Which of 15 crystals of four elements had a maximum zone-centre phonon frequency without LO shift of 446.91 cm⁻¹, within 20.00 cm⁻¹? To find out, we calculated the maximum zone-centre phonon frequency without LO shift of one candidate at a time, using WC in SIESTA.

The bulk modulus of each candidate was already known from earlier calculations. We listed these values in the table below.

| candidate | bulk modulus (GPa) |
|---|---|
| GaIn2SbAs2 (Imm2) | 53.89 |
| K2ZnCdBi2 (P-6m2) | 22.34 |
| ZnAlSbSe (R3m) | 54.27 |
| SrCaPI (P4/mmm) | 40.61 |
| SrCaAsBr (P4/mmm) | 41.82 |
| Al2GaInSe6 (R3) | 70.46 |
| Zn4TeSe2S (Pmm2) | 62.33 |
| SrCaPCl (P4/mmm) | 44.20 |
| Mg2HgTe2Se (P3m1) | 41.45 |
| ZnAlPSe (R3m) | 73.17 |
| AlIn2SbAs2 (Imm2) | 54.97 |
| Zn2HgTe2Se (P3m1) | 50.76 |
| HfTiPb2O6 (Amm2) | 137.44 |
| BaSrPb2O6 (Fm-3m) | 111.23 |
| Li2HgSiSe4 (I-42m) | 38.21 |

Among crystals of four elements, a higher bulk modulus had mostly gone together with a higher maximum zone-centre phonon frequency without LO shift in earlier results. This pattern helped us decide which candidate to try.

We started with AlIn2SbAs2. Its maximum zone-centre phonon frequency without LO shift was 337.28 cm⁻¹. This was too low, so next we chose a crystal with a higher bulk modulus: ZnAlPSe, whose bulk modulus is 73.17 GPa. It gave 445.36 cm⁻¹. This was the crystal we had been looking for, so the search stopped here.